The question addressed was at which biaxial strain in the (100) plane the strain normal to the plane of In2B2AsP3 (Pmm2) attains -1.7 %, within 0.2 %. It was answered by PET-OMat-S calculations performed with UPET 0.3.1. Only the settings -1.5, -0.75, +0.75 and +1.5 % can be used for the runs.

The first run, at +0.75 %, gave -0.9 %. So far the result is too high. It is known that a crystal that is stretched in a plane usually gets thinner across it. Accordingly, +1.5 % is chosen as the next setting, and -1.8 % is obtained. This lies within the tolerance, and the search is ended. The setting at which exactly -1.7 % would be obtained is estimated by interpolation at about +1.417 %.